Pressure needed to reach a target lattice parameter c in Cd2TeS (R3m)

Using SevenNet-l3i5 in SevenNet 0.13.0, we determine at which pressure the lattice parameter c of Cd2TeS (R3m) comes to 43.224 Å, within 0.020 Å. For this question, results exist at 0, 0.5, 1 and 1.5 GPa only.

We begin at 0 GPa, where the calculation gives 43.552 Å.

The value so far is too high. Since pressure usually shortens the lattice parameters, the next setting to try is 0.5 GPa, which gives 43.389 Å.

A straight line through the last two runs reaches the target at about 1.01 GPa. The nearest available setting is 1 GPa, which gives 43.237 Å.

That result is close enough to the target of 43.224 Å, and no further runs are needed.

The table below lists every run described above, in the order in which it was carried out.

| pressure (GPa) | c (Å) |
|---|---|
| 0 | 43.552 |
| 0.5 | 43.389 |
| 1 | 43.237 |